Setting the minimum direct gap of CaF2 (fluorite) by biaxial strain in the (110) plane

Sought here is the biaxial strain in the (110) plane at which CaF2 (fluorite) attains a minimum direct gap of 7.38 eV, within 0.02 eV, as calculated with LDA in CP2K 2026.2. Only the following settings are available for the runs: -3, -1.5, 0, +1.5 and +3 %.

Starting at 0 %, the calculation yields 7.55 eV. Too high so far. A single run cannot show the direction, so the next run is at +3 %, which gives 7.21 eV. From a linear estimate through the last two runs, the target lies at about +1.5 %. The closest setting, +1.5 %, gives 7.38 eV. With this, the search is complete after three runs.